## Finding the biaxial strain in the (0001) plane at which SiP2O7 (P6_3/m) reaches a target band gap

Using PBEsol in VASP 6.6.1, we search for the biaxial strain in the (0001) plane at which the band gap of SiP2O7 (P6_3/m) equals 6.07 eV within 0.01 eV. In this exercise, calculations are limited to -2, -1, 0, +1 and +2 %.

At +2 %, the first calculation gives 5.83 eV. With 0 %, the next run gives 6.00 eV. This is the only direction left, because the first run used the last setting at one end of the range and its value was too low. Drawing a straight line through the last two results, we expect the target at about −0.8 %. We run at the closest available setting, −1 %, and get 6.07 eV. That meets the target of 6.07 eV within the tolerance, and the search ends.